# A search among crystals that contain copper for a chosen mean nearest-neighbour distance

Among 14 crystals that contain copper, a crystal with a mean nearest-neighbour distance of 2.20 Å, within 0.03 Å, was sought. Candidates were calculated one after another with MACE-MPA-0 in MACE 0.3.16. For all candidates, the mean atomic mass had already been established. It is listed below.

```
candidate   structure  mean atomic mass (u)
TiCu4S4         I-42m                 47.81
CoNi2Cu          Cmmm                 59.97
CuAu2          I4/mmm                152.50
Fe2CuPtB4          Pm                 51.69
Li3NbCu4O8       C2/m                 30.99
Al4Cu3           C2/m                 42.65
TaAl3Cu2         P4mm                 64.83
Li2NbCuO4       P-6m2                 29.29
Al4Cu11Ag       P-4m2                 57.18
CsZrCuN2        P-4m2                 63.14
Al2NiCu5         R-3m                 53.80
InCuSnO4       Pmc2_1                 51.58
Ni3Cu5             Cm                 61.73
LiCuSi2          Cmcm                 31.66
```

The choice was guided by earlier results for crystals that contain copper, in which a higher mean atomic mass mostly went with a larger mean nearest-neighbour distance.

Starting with TaAl3Cu2, the mean nearest-neighbour distance was found to be 2.62 Å.

This was too high, so a crystal with a lower mean atomic mass was tried next: Li2NbCuO4, with a mean atomic mass of 29.29 u. It gave 1.99 Å.

A linear estimate from the last two results put the target near a mean atomic mass of 41.14 u. The closest remaining candidate was Al4Cu3 (42.65 u), which gave 2.61 Å.

Based on a linear estimate from the last two results, the target corresponded to a mean atomic mass of about 33.82 u. Next came LiCuSi2, the nearest remaining candidate (31.66 u), which gave 2.46 Å.

The value exceeded the target, and Li3NbCu4O8, whose mean atomic mass of 30.99 u was lower, was calculated next. It gave 2.01 Å.

The closest value obtained was 2.01 Å, for Li3NbCu4O8. The results up to that point, read together with the rule used to choose candidates, indicated that the wanted crystal would have a mean atomic mass between 30.99 u and 31.66 u. Because no remaining candidate had a mean atomic mass within that range, the search was concluded after five runs without a match.